### Determination of the biaxial strain in the (0001) plane that yields a prescribed isotopically pure lattice thermal conductivity at 300 K in Ga3AsP2 (P3m1)

Calculations with PET-OMAD-S in UPET 0.3.1 are used to find the biaxial strain in the (0001) plane for which Ga3AsP2 (P3m1) attains an isotopically pure lattice thermal conductivity at 300 K of 34.7 W/(m K), to within 0.1 W/(m K). The settings considered here are restricted to -2.25, -1.5, -0.75 and 0 %.

The search is begun at 0 %, where 33.8 W/(m K) is found. The first calculation used the setting at one end of the range and gave a value below the target. The search was accordingly restricted to the remaining side, where -0.75 % yielded 34.7 W/(m K). The target is thus reached within the tolerance, and the search was completed after two runs.